Search for the strain along [100] under uniaxial stress that sets the density of W2Si3Ge (Amm2)

Using PBEsol in GPAW, runs at several settings of the strain along [100] under uniaxial stress are made until the density of W2Si3Ge (Amm2) lies within 0.020 g/cm³ of 10.347 g/cm³. The available settings are limited to -2.4, -1.2, 0, +1.2 and +2.4 %.

The first run, at 0 %, gives 10.527 g/cm³. Given that stretching a crystal usually lowers its density and that the present value is too high, the next run uses +1.2 %. Its result is 10.436 g/cm³.

A straight line through the two latest runs meets the target at roughly +2.4 %. The next run is therefore at +2.4 %, the nearest available setting, giving 10.346 g/cm³. The target value 10.347 g/cm³ is reached within the tolerance, which ends the search.